Calculations with PBEsol, performed with Quantum ESPRESSO 7.5, are used to establish at which strain along [010] under uniaxial stress the transverse strain of FeCoNiPd (Pmmm) comes to -0.59 % within 0.10 %. The settings open to calculation are restricted to -3, -1.5, +1.5 and +3 %.

A value of -1.07 % results from the first run, at +3 %. The value obtained so far is too low. Since a crystal that is stretched in one direction usually shrinks across it, the next run is made at -1.5 %, which gives 0.62 %.

A straight line drawn through the last two points meets the target at about +1.7 %. The next run is carried out at the nearest available setting, +1.5 %, with the result -0.56 %. This is within the tolerance, and the search ends.